For Mo (bcc), the volume per atom should come to 15.79 Å³, within 0.01 Å³, and the task is to find the strain along [111] under uniaxial stress that does this. Calculations are made with PBE in SIESTA. For reference, the settings that can be run are -1.2, 0, +1.2 and +2.4 %. Values in between cannot be computed directly.

First run: at 0 %, the value is 15.86 Å³.
The value so far is too high. Since stretching a crystal usually gives it more volume, the next run moves to -1.2 %, which gives 15.79 Å³.
The target of 15.79 Å³ is now met within the tolerance, so the search ends after two runs.